This search covers 15 tellurium-doped crystals that contain selenium. The goal is a gap between filled and empty levels of 1.10 eV within 0.04 eV, and we calculate candidates one at a time using r2SCAN+D3(BJ) in VASP.

The table below lists the distance to the site's neighbours for each candidate, taken from earlier calculations.

| candidate | crystal structure | defect | mean distance to neighbours (Å) |
|---|---|---|---|
| Ga3Se2S | P3m1 | Te-doped, cell of 36 atoms | 2.61 |
| W2Se3S | P-6m2 | Te-doped, cell of 36 atoms | 2.70 |
| SnSe2 | CdI2 type | Te-doped, cell of 27 atoms | 2.89 |
| Mo2SeS3 | P2_1/m | Te-doped, cell of 24 atoms | 2.69 |
| WSeS | C2/m | Te-doped, cell of 24 atoms | 2.71 |
| MoSeS | P-3m1 | Te-doped, cell of 36 atoms | 2.69 |
| HfSeS | P2_1/m | Te-doped, cell of 24 atoms | 2.86 |
| HgSe | P3_221 | Te-doped, cell of 24 atoms | 2.68 |
| Bi4Se3 | R-3m | Te-doped, cell of 28 atoms | 3.05 |
| Hf2Sn2Se5S3 | Pm | Te-doped, cell of 24 atoms | 2.89 |
| Ga3InSe4 | P3m1 | Te-doped, cell of 32 atoms | 2.63 |
| Sn2SeS3 | P3m1 | Te-doped, cell of 36 atoms | 2.87 |
| WSe2 | P6_3/mmc | Te-doped, cell of 24 atoms | 2.70 |
| ZrHfSeS3 | P3m1 | Te-doped, cell of 24 atoms | 2.87 |
| HfSnSe3S | P3m1 | Te-doped, cell of 24 atoms | 2.87 |

In earlier results for tellurium-doped crystals that contain selenium, the ones whose distance to the site's neighbours is larger mostly have a gap between filled and empty levels that is smaller, so the distance to the site's neighbours is a useful guide here.

To start, we calculate Te-doped Sn2SeS3 and get 1.00 eV. That is too low, so a crystal with a smaller distance to the site's neighbours is next: Te-doped HfSeS, whose distance to the site's neighbours is 2.86 Å. It gives 0.91 eV. This time the rule of thumb did not hold: Te-doped HfSeS took us further from the target. So the distance to the site's neighbours is not all that matters here. The search goes on. Since the result is too low, Te-doped WSeS is chosen next for its smaller distance to the site's neighbours of 2.71 Å. The result is 1.09 eV. So this is the one, and no further candidates need checking.